This example shows how to search 9 crystals that contain beryllium for a volume per atom of 25.87 Å³, to within 0.50 Å³, by calculating the volume per atom of one candidate at a time with PBE in VASP. We can make use of the mean atomic mass, which is known for every candidate and given in this table.

| candidate | structure | mean atomic mass (u) |
|---|---|---|
| Be2S5 | C2 | 25.47 |
| LiBe | NiAs type | 7.98 |
| Be2S | P-4m2 | 16.69 |
| MgBeI4 | P4_2/mmc | 90.15 |
| Zn2BeO3 | I4/mmm | 31.29 |
| Be3Cd2O3 | P6/mmm | 37.48 |
| Be4Te | Im-3m | 32.73 |
| BeSe4 | P4/mmm | 64.98 |
| Be2P | R3m | 16.33 |

Earlier results for crystals that contain beryllium show that those with a higher mean atomic mass mostly have a larger volume per atom. We use this to guide our choice. We begin with Be2S, which gives a volume per atom of 13.11 Å³. The result is below the target, so the next candidate should have a higher mean atomic mass. We choose BeSe4, with 64.98 u, and get 23.16 Å³. We are below the target, so we go to MgBeI4, whose mean atomic mass is higher at 90.15 u. This gives 38.62 Å³. Here the search finishes, and it has not turned up the crystal we wanted. Based on our results and on the rule used to choose candidates, a mean atomic mass between 64.98 u and 90.15 u would be expected, but none of the candidates still untried has one. Of everything we computed, BeSe4's value of 23.16 Å³ was the closest.